The runs below search 12 point defects in crystals that contain germanium for one with a substitution energy of -1.0 eV, within 0.1 eV. Candidates are taken in turn, and each is calculated with r2SCAN in the unnamed code.

Values of the change in volume per atom for all candidates, taken from earlier calculations, appear in the following table.

```
candidate	crystal structure	defect	change in volume (%)
SiGe5N8	Pm	Se-doped, cell of 28 atoms	3.97
Si2Ge3Sn	Cm	Sb-doped, cell of 36 atoms	1.26
Si3Ge4Sn	Cm	Al-doped, cell of 32 atoms	0.52
FeCo2Ge	Heusler	Al-doped, cell of 32 atoms	-0.36
CdGeP2	I-42d	Si-doped, cell of 32 atoms	0.56
ZnGeAs2	I-42d	B-doped, cell of 32 atoms	-3.23
K2GeSnSb2	P3m1	Bi-doped, cell of 48 atoms	0.87
Ge3Sn	P6_3mc	In-doped, cell of 32 atoms	1.13
GeS2	I-42d	Si-doped, cell of 48 atoms	-0.50
Si6GeC5	Cm	S-doped, cell of 36 atoms	3.65
V3Ge	Pm-3n	Sn-doped, cell of 32 atoms	1.68
Hf2Ge	I4/mcm	In-doped, cell of 24 atoms	2.00
```

In earlier results for point defects in crystals that contain germanium, a higher substitution energy mostly appears together with a larger change in volume per atom, and the search used this relation to decide which candidates to calculate. The first candidate is In-doped Ge3Sn, which gives 0.1 eV. Since the value lies above the target, the search moves to a smaller change in volume per atom and takes Si-doped GeS2 (-0.50 %), which yields -1.0 eV. This crystal is the one that was looked for, and the search stopped here.